Target change in volume per atom of Mn (Fmmm) and the corresponding pressure

Calculations with PBE in Quantum ESPRESSO 7.5 were used to find the pressure at which Mn (Fmmm) attains a change in volume per atom of -5.89 %, within 0.40 %. Calculations can be performed only at the following settings: 5, 10, 15 and 20 GPa.

The search was begun at 5 GPa, where -2.52 % was obtained.

Since the first run, at the outermost setting, gave too high a value, only one direction was left open. Accordingly, 15 GPa was examined next, and -6.68 % was obtained.

With the target enclosed by the runs at 5 GPa and 15 GPa, the setting 10 GPa was chosen in between. It yielded -4.73 %.

No setting was found to meet the target. Results for 10 GPa and 15 GPa, which are adjacent among the available settings, enclose -5.89 %, yet both lie outside the tolerance. Linear interpolation places the target near 13.0 GPa. The closest result, -6.68 %, was obtained for 15 GPa.